Runs with HSE06@PBE in GPAW 26.7.0 were carried out on Ca3PCl3 (Pm-3m) to find the biaxial strain in the (001) plane that gives a minimum direct gap of 2.77 eV, within 0.01 eV. Prior to these calculations, all structures were relaxed with PBEsol. The choice of setting is confined to -3, -1.5, 0, +1.5 and +3 %, as runs cannot be performed anywhere else.

A first run was made at 0 %, giving 2.87 eV. The result is too high. Since one run does not show which way to go, a second run was made at +3 %, giving 2.94 eV. A straight line through the last two runs reaches the target at about -4.3 %. The nearest available setting, -3 %, was run next and gave 2.66 eV. As the target is enclosed by the runs at -3 % and 0 %, the setting -1.5 % between them was chosen. It gave 2.77 eV. This agrees with the target of 2.77 eV within the tolerance. The search is therefore completed, after four runs.